## Searching over the share of N replaced by C for a wanted mean nearest-neighbour distance of Mn3CuN (Pm-3m)

This search concerns Mn3CuN (Pm-3m). We want its mean nearest-neighbour distance to come to 2.0766 Å, within 0.0020 Å, by choosing the share of N replaced by C. Each setting is calculated with PET-OMat-S in UPET 0.3.1. The calculations can be done only at 0, 33.3, 66.7 and 100 %.

At 100 %, the first run gives 2.0844 Å. The first run used the setting at one end of the range, and its result was too high. Only settings on one side of it are left. The next run uses 33.3 %. It gives 2.0672 Å. The last two runs give a linear estimate of about 70 %. The nearest available setting is 66.7 %. There we get 2.0765 Å. This result matches 2.0766 Å within the tolerance. So the search is complete.